We want to know the pressure at which BaZnSe2 (P3m1) has a change in volume per atom of -5.2 %, to within 0.2 %. The runs below were done with PBE in Quantum ESPRESSO 7.5. Results can be looked up for the settings 0.5, 1, 1.5 and 2 GPa, but not for any intermediate setting.

The first run, at 1 GPa, gives -3.6 %. The result is above the target. A single run does not tell us the direction, so a second one follows at 0.5 GPa, giving -1.9 %. From a linear estimate based on the last two runs, the target should lie at about 1.47 GPa. Running at 1.5 GPa, the closest available setting, gives -5.1 %. This is within the tolerance, so the search stops here.